We want to find the biaxial strain in the (001) plane at which Ta3CrMo2N6 (C2/m) has a density of 12.11 g/cm³, give or take 0.03 g/cm³. To find it, we run PBE calculations in VASP 6.6.1. The available settings are limited to -2.25, -1.5, -0.75 and 0 %.

The first run, at −0.75 %, gives 11.89 g/cm³.

Our current value is too low, and stretching a crystal usually lowers its density. The search therefore moves to −1.5 %, which gives 12.03 g/cm³.

Drawing a straight line through the last two results, we expect the target near −1.93 %. We take the closest available setting, −2.25 %, and get 12.17 g/cm³.

Neither −2.25 % nor −1.5 %, which are neighbours among the settings, gives a result within the tolerance, although the target of 12.11 g/cm³ lies between their results. The closest is −2.25 %, with 12.17 g/cm³. A straight line between the two points reaches the target at about −1.93 %.

All the runs from this section are collected in the following table, in the order in which they were done.

```
strain (%)  density (g/cm³)
−0.75                 11.89
−1.5                  12.03
−2.25                 12.17
```